### Using thickness of a film with (110) faces to adjust the minimum direct gap of HfSiO4 (I4_1/amd)

Our task is to find the thickness of a film with (110) faces that brings the minimum direct gap of HfSiO4 (I4_1/amd) to 5.06 eV, within 0.03 eV. Each trial is a calculation with r2SCAN, run in the unnamed code. Runs can only be made at 4.7, 7, 9.4 and 11.7 Å.

Our first run is at 4.7 Å. It yields 4.56 eV.
The opening run, at one extreme of the settings, fell short of the target. Because of this, only settings on one side are left. We try 7 Å next and obtain 4.87 eV.
The change helped, yet the target is still ahead. The next run, at 11.7 Å, yields 5.17 eV.
The runs at 7 Å and 11.7 Å bracket the target. A run at 9.4 Å, which lies between them, gives 5.07 eV.
We are now within the tolerance, and the search is complete.